We searched 10 germanium-doped crystals that contain silicon for a change in volume per atom of 0.546 % (within 0.040 %). The change in volume per atom of each candidate was computed in turn with PBE in GPAW. Each candidate's distance to the site's neighbours is already available from earlier calculations, and we list these values here.

```
candidate,crystal structure,defect,mean distance to neighbours (Å)
AlW2Si3,P4mm,"Ge-doped, cell of 24 atoms",2.71
Cu2HgSiSe4,I-4,"Ge-doped, cell of 32 atoms",2.46
Co3RhSi4,R3,"Ge-doped, cell of 32 atoms",2.64
CuSi2P3,P3m1,"Ge-doped, cell of 24 atoms",2.38
ZrTiSi2,Pmn2_1,"Ge-doped, cell of 32 atoms",2.69
CoSi2,fluorite,"Ge-doped, cell of 24 atoms",2.36
Si,R-3,"Ge-doped, cell of 32 atoms",2.45
Ti3SiC2,P6_3/mmc,"Ge-doped, cell of 48 atoms",2.73
Si4SnC5,R3m,"Ge-doped, cell of 30 atoms",2.02
SiC7,P-43m,"Ge-doped, cell of 32 atoms",1.95
```

Earlier work on germanium-doped crystals that contain silicon shows that their distance to the site's neighbours and change in volume per atom mostly move in opposite directions: a larger distance to the site's neighbours tends to mean a smaller change in volume per atom. This informs our choice.

We begin with Ge-doped CoSi2, whose change in volume per atom comes out at 0.967 %.

The value lies above the target, so we move to Ge-doped Si, whose larger distance to the site's neighbours of 2.45 Å should help. It gives 0.535 %.

The result falls within the tolerance, so this is the crystal the search was after.